Goal: find, among 13 crystals that contain tellurium, one with a density of 5.8 g/cm³ (±0.1 g/cm³). Each candidate is calculated in turn with PBEsol in VASP. The mean atomic mass is already known for each candidate:

```
candidate  structure  mean atomic mass (u)
TiTe       NiAs type                    88
Mg3Te         I4/mmm                    50
CdTe        P6_3/mmc                   120
Pb2TeS          R-3m                   144
NaScTe2       P4/mmm                    81
EuCuTeF       P4/nmm                    91
SnTe       rock salt                   123
As2Te       I4_1/amd                    92
SiTe2      CdI2 type                    94
HgTe           I-4m2                   164
CdTe       rock salt                   120
NbTe4         P4/mcc                   121
CdTe              Pc                   120
```

The choice uses a trend from earlier results for crystals that contain tellurium: where the mean atomic mass is higher, the density is mostly higher too.

First candidate Pb2TeS, result 8.1 g/cm³.

Since the value is too high, the next candidate is SiTe2, whose mean atomic mass is lower (94 u). Result: 5.7 g/cm³.

So this one matches 5.8 g/cm³, and the search ends here.